The question is at which share of P replaced by As the lattice parameter b of AlGa2P3 (Cc) reaches 6.6603 Å, within 0.0100 Å. We answer it with r2SCAN calculations in VASP. The available runs are at 0, 16.7, 50, 83.3 and 100 % only.

Starting from 100 %, we obtain 6.9247 Å. The first run used an end of the available range and gave a value above the target. Only settings on one side remain, so 50 % is run next. It gives 6.7905 Å. A straight line through the last two runs reaches the target at about 1 %. The nearest available setting is 0 %, and it gives 6.6654 Å. That is inside the tolerance. No further runs are needed.